For Cd2AsCl (R3m), the mean nearest-neighbour distance should reach 2.6092 Å, within 0.0010 Å. The task is to find the biaxial strain in the (0001) plane at which this happens. Each run is a WC calculation in SIESTA. Results can be computed for 0, +0.8, +1.6 and +2.4 %, but not for any other setting.

The first run, at 0 %, gives 2.5888 Å. So far the result is too low. Since stretching a crystal usually moves its atoms apart, the next setting should be +0.8 %. The run with +0.8 % gives 2.5953 Å. The last two runs define a straight line. This line reaches the target at roughly +2.51 %. The run at the nearest setting, +2.4 %, gives 2.6087 Å. The target of 2.6092 Å is met within the tolerance. The search took three runs.